# Biaxial strain in the (001) plane and the density of Cu (fcc)

At which biaxial strain in the (001) plane does the density of Cu (fcc) reach 9.422 g/cm³, within 0.008 g/cm³? PBEsol calculations in the unnamed plane-wave code are used to find out. Runs are available only at -2.4, -1.6, -0.8 and 0 %.

Run 1 at 0 %: 9.322 g/cm³.

Because stretching a crystal usually lowers its density, a value that is too low calls for a move toward -0.8 %. That run gives 9.364 g/cm³.

From the last two runs, a straight line places the target at roughly -1.90 %, so the nearest available setting, -1.6 %, is run next and gives 9.422 g/cm³.

The run at -1.6 % gives 9.422 g/cm³, which meets the target. In total, three runs were needed.

The table below lists all runs described above in the order in which they were made.

```
strain (%)  density (g/cm³)
0                     9.322
-0.8                  9.364
-1.6                  9.422
```